# Selecting from crystals of four elements for a required effective electron mass

Among 13 crystals of four elements, we search for one whose effective electron mass is 1.4 mₑ within 0.1 mₑ. The candidates are calculated one by one with r2SCAN, using VASP. From earlier calculations, the minimum direct gap of each candidate is already known. The values are listed below.

| candidate | structure | minimum direct gap (eV) |
|---|---|---|
| SrTi3Pb2O9 | Amm2 | 2.70 |
| Li4GeCO6 | C2 | 5.13 |
| HfSi2GeO8 | P2 | 4.50 |
| Al2CuAgTe4 | P1 | 0.38 |
| ScAlIn2N4 | C2/m | 2.35 |
| GaBSbAs | R3m | 1.08 |
| LuScIn2N4 | P2/m | 2.44 |
| NaLuCo4O8 | F-43m | 1.68 |
| MgAlNO | Pmc2_1 | 3.91 |
| YSc6InN8 | C2/m | 0.80 |
| Sr2ZrSnO6 | P4/mmm | 3.75 |
| Ga4InSb4P | I-4 | 0.52 |
| Ba3ZrTi2O9 | Pmm2 | 2.98 |

Among crystals of four elements, a larger minimum direct gap mostly goes with a larger effective electron mass, according to earlier results. This guided which candidate to try next.

Our first candidate, ScAlIn2N4, gives an effective electron mass of 0.2 mₑ.

The result is below the target. We therefore pick HfSi2GeO8, whose minimum direct gap is larger at 4.50 eV, and obtain 0.5 mₑ.

To bring the value up, we take Li4GeCO6, which has a larger minimum direct gap (5.13 eV). This gives 1.4 mₑ.

This is within the tolerance of the target value, so this crystal is the one we wanted and no further candidates need to be checked.